### The pressure at which LaZrNO2 (Pmma) reaches the wanted lattice parameter a

For LaZrNO2 (Pmma), we want a lattice parameter a of 5.940 Å (within 0.005 Å) and ask which pressure gives it. Calculations with r2SCAN in VASP were used to find out. The runs were limited to 0, 2.5, 5 and 10 GPa, so no other settings were available to us.

The run at 10 GPa comes out at 5.888 Å. So far the value is too low. We know that pressure usually shortens the lattice parameters, so the next step was 2.5 GPa, which gave 5.965 Å. From a straight line through the last two runs we expect the target at about 4.9 GPa. The nearest setting is 5 GPa, giving 5.938 Å. That lies within the tolerance of the target, so no more runs are needed.

For reference, the following table collects every run described above in the order they were done.

| pressure (GPa) | a (Å) |
|---|---|
| 10 | 5.888 |
| 2.5 | 5.965 |
| 5 | 5.938 |